At which biaxial strain in the (001) plane does the elastic constant C12 of CaLi2GeO4 (I-42m) come to 24.00 GPa, within 3.00 GPa? Calculations with PBEsol in Quantum ESPRESSO 7.5 answer this. Keep in mind that calculations are possible at 0, +1.5, +3 and +4.5 % only.

The first run, at 0 %, gives 50.97 GPa. Since the starting setting was an extreme one and its result came out too high, the search can only move in one direction. Trying +1.5 % gives 34.28 GPa. Taking a straight line through the last two points, the target falls at about +2.4 %. Running at the nearest setting, +3 %, gives 17.51 GPa. Between the neighbouring settings +1.5 % and +3 %, the results bracket 24.00 GPa, yet both miss the tolerance. Of the two, +3 % comes closest with 17.51 GPa. Interpolating linearly, the target would be reached near +2.4 %.

All the runs from this section are collected in the following table, in the order they were carried out.

| strain (%) | C12 (GPa) |
|---|---|
| 0 | 50.97 |
| 1.5 | 34.28 |
| 3 | 17.51 |